Let's find, for Mg4ZnCdO6 (P2/m), the pressure at which the lattice parameter b is 2.9594 Å, allowing 0.0040 Å either way. The calculations are done with SevenNet-0+D3(BJ) in SevenNet 0.13.0. Before guessing, remember that the setting can only be 0, 4, 8, 12 and 16 GPa, because those are the runs we are able to do.

We start at 0 GPa and get 3.0499 Å. We are too high at this point. The physics helps here: pressure usually shortens the lattice parameters. So we move to 8 GPa, and that gives 3.0002 Å. A linear estimate from the last two runs points to about 14.6 GPa. Taking the nearest available setting, 16 GPa, we get 2.9608 Å. So we are within the tolerance of the target and can stop here.